Our target is a volume per atom of 11.199 Å³ for Co3Mo (P6_3/mmc), within 0.010 Å³, and the setting to vary is the biaxial strain in the (0001) plane. Each run is a PBEsol calculation in VASP. The calculations can only be run at a fixed set of settings, however: -0.5, 0, +0.5 and +1 %.

The opening run is made at 0 % and returns 11.052 Å³. At this point the value is too low. It is well established that stretching a crystal usually gives it more volume, so +0.5 % is the sensible next step. It gives 11.129 Å³. On a straight line through the last two points, the target falls at about +0.95 %. The closest setting we can use is +1 %, and it yields 11.205 Å³. The result is within the tolerance, so the search finishes after three runs.

The table that follows brings together every run mentioned so far, in the order in which it was made.

<table>
<tr><th>strain (%)</th><th>volume per atom (Å³)</th></tr>
<tr><td>0</td><td>11.052</td></tr>
<tr><td>0.5</td><td>11.129</td></tr>
<tr><td>1</td><td>11.205</td></tr>
</table>